I looked for the pressure that gives TiN (rock salt) a longitudinal speed of sound of 10.50 km/s, allowing 0.02 km/s either way. The calculations use PBEsol in Quantum ESPRESSO. The available runs cover 0, 2.5, 5, 7.5 and 10 GPa and nothing in between.

My first calculation is at 10 GPa. It gives 10.59 km/s. My first run used a setting at one end of the available range, and the value came out too high. That left only the settings on one side. I ran 5 GPa next, and it gave 10.40 km/s. Drawing a straight line through the last two results puts the target at about 7.6 GPa. At 7.5 GPa, the nearest setting I can use, the result is 10.50 km/s. That is within the tolerance, so I ended the search here after three runs.